## Identification of a crystal with a target Debye temperature among crystals of four elements

Calculations with SevenNet-l3i5 in SevenNet 0.13.0 are used to search 12 crystals of four elements for one with a Debye temperature of 351 K, within 10 K. Only one candidate is calculated at a time. Values of mean atomic mass, already available for all candidates, are listed here.

```
candidate	structure	mean atomic mass (u)
ZrSnPb2O6	Cm	72.03
BaSrNb2O6	Fm-3m	50.68
TiVMnFe	P4mm	52.40
K2TaBiO6	Amm2	56.41
TiTaV2C4	P2/m	47.34
Ba2ZrNbO6	Fm-3m	55.48
KLiTa2O6	Fm-3m	50.39
LuSc2AlO6	R3	38.79
ZrNbSi2O8	I-4m2	30.69
Ba2TiSnO6	Fm-3m	53.72
TaWMo2P4	Pmm2	85.07
MgZnCd2Te4	P3m1	103.11
```

Earlier results for crystals of four elements show that those with a higher mean atomic mass mostly have a lower Debye temperature. This is used to guide the choice of the next candidate. A first calculation is made for ZrNbSi2O8, giving 639 K. As the result is too high, ZrSnPb2O6 is taken next, its mean atomic mass of 72.03 u being higher. The calculation gives 354 K. Since the target of 351 K is met within the tolerance, this crystal is taken as the answer.